W3Mo5N8 (P3m1): adjusting pressure to reach a given volume per atom

This entry determines, by MACE-MPA-0 calculations in MACE, the pressure at which W3Mo5N8 (P3m1) attains a volume per atom of 9.80 Å³ within 0.01 Å³. The available settings are limited to 0, 2, 4 and 6 GPa. No other settings can be run.

A first calculation at 0 GPa yields 9.93 Å³. Because pressure lowers the volume per atom, a value that is too high tells me which side to search. I choose 2 GPa and obtain 9.89 Å³.

On a straight line through the last two runs the target lies at about 6.5 GPa, so I go to 6 GPa, the nearest setting on offer. It gives 9.80 Å³. The result falls inside the tolerance, and I stop the search at this point.